The Debye temperature of crystals that contain sulfur and a search for a target value

Which of 14 crystals that contain sulfur has a Debye temperature of 262.9 K, within 8.0 K? I calculate the Debye temperature with MACE-MPA-0 in MACE, one candidate at a time. Earlier calculations give the mean nearest-neighbour distance of each candidate, listed in the table below.

| candidate | mean nearest-neighbour distance (Å) |
|---|---|
| Fe2TeSeS2 (Pm) | 2.3043 |
| ZnBeCdS3 (P3m1) | 2.2649 |
| Mg4TeS3 (Pm) | 2.5167 |
| Zn5SeS4 (Cm) | 2.3700 |
| Zn8TeSe3S4 (P3m1) | 2.4082 |
| CsErS4 (P4/nbm) | 2.4922 |
| PdS (rock salt) | 2.5321 |
| Hf2Si2SO7 (Cm) | 1.7516 |
| Ga2Cu2Te3S (Pc) | 2.4681 |
| BaMgSO (Cmcm) | 2.3387 |
| Zn4HgS5 (I-4m2) | 2.3850 |
| MgHg5Se3S3 (Pm) | 2.5932 |
| HfCd2Cu4SnS8 (Amm2) | 2.3750 |
| Mg2Hg2SeS3 (R3m) | 2.5213 |

I choose the next candidate using a trend from earlier results: in crystals that contain sulfur, a larger mean nearest-neighbour distance mostly comes with a lower Debye temperature.

1. My first calculation is for Zn5SeS4, and it gives 322.5 K.
2. Too high, so the next candidate should have a larger mean nearest-neighbour distance. I pick PdS, with 2.5321 Å, which gives 258.1 K.

This is the crystal I was looking for, so the search ends here.